At which strain along [010] under uniaxial stress does the density of ZnCdSeS (Pm) reach 5.083 g/cm³, to within 0.005 g/cm³? Calculations with Stillinger-Weber in LAMMPS 22 Jul 2025 answer the question. The available runs cover -2, -1, 0, +1 and +2 % and nothing in between.

A first run at +1 % returns 5.039 g/cm³.

The value so far is too low. Since stretching a crystal usually lowers its density, the next setting to try is -1 %, which gives 5.085 g/cm³. This lies close enough to the target to end the search.